### Search among crystals of the Cu3Au type for a given density

Task: among 11 crystals of the Cu3Au type, find one with a density of 16.770 g/cm³ (tolerance 0.400 g/cm³). Method: PET-MAD-S 1.6, in UPET, one candidate per run.

Known in advance, the mean atomic mass of every candidate:

| candidate | mean atomic mass (u) |
|---|---|
| Ni3Si | 51.0 |
| AlIn3 | 92.9 |
| MgIn3 | 92.2 |
| Pt3Rh | 172.0 |
| ScIn3 | 97.4 |
| LuPd3 | 123.6 |
| TaRh3 | 122.4 |
| CaSn3 | 99.1 |
| ScPd3 | 91.1 |
| W3Mo | 161.9 |
| AuSn3 | 138.3 |

For crystals of the Cu3Au type, earlier results indicate that mean atomic mass and density mostly rise together: a higher mean atomic mass usually means a higher density. The next candidate is picked on this basis.

The first candidate is Ni3Si. Its density: 8.146 g/cm³. Too low, so a crystal with a higher mean atomic mass is next: TaRh3, with mean atomic mass 122.4 u. It gives 14.050 g/cm³. Linear estimate from the last two results: mean atomic mass about 155.3 u. Closest remaining candidate: W3Mo, at 161.9 u. Result: 16.710 g/cm³. 16.710 g/cm³ for W3Mo is within the tolerance. Search finished after three runs.